Selecting one of the films that contain carbon by minimum direct gap

The aim was to find, among 10 films that contain carbon, one whose minimum direct gap is 2.53 eV to within 0.10 eV. I used PBEsol in VASP and calculated one candidate at a time. Earlier calculations give the mean nearest-neighbour distance of all candidates, as listed below.

```
candidate,crystal structure,film,mean nearest-neighbour distance (Å)
Se2C5O8(0001),–,"8 Å, Se at the surface",1.43
SiCO4(110),C222_1,13.3 Å,1.40
K4TeC4S3N4(010),–,"13 Å, Te at the surface",1.73
Si3GeC2(100),Imm2,6.4 Å,1.92
Al2CO(11-20),P-6m2,3.5 Å,1.90
Al4C3(11-20),R-3m,6.7 Å,1.95
PbCO3(010),–,"8 Å, O at the surface",1.52
CaMgC2N4(010),C2/m,5.2 Å,1.47
Ga4C3(11-20),R-3m,6.7 Å,1.95
Si2GeC(11-20),P3m1,6.8 Å,1.99
```

For films that contain carbon, earlier results indicate that a larger mean nearest-neighbour distance mostly goes with a smaller value of minimum direct gap, and I chose the candidates with this in mind.

1. A first run for PbCO3(010) gives 3.54 eV.
2. Too high, so I looked for a larger mean nearest-neighbour distance and took K4TeC4S3N4(010) (1.73 Å). The result is 3.57 eV.
3. Against the rule of thumb, K4TeC4S3N4(010) took the result further from the target. The mean nearest-neighbour distance alone does not decide the outcome, and the search goes on. Since the result is too high, the next candidate has a larger mean nearest-neighbour distance. I chose Ga4C3(11-20) (1.95 Å), which gives 0.79 eV.
4. That is too low, so I turned next to a crystal with a smaller mean nearest-neighbour distance: Al2CO(11-20), whose mean nearest-neighbour distance is 1.90 Å. It gives 2.46 eV.

This crystal is the one I was looking for.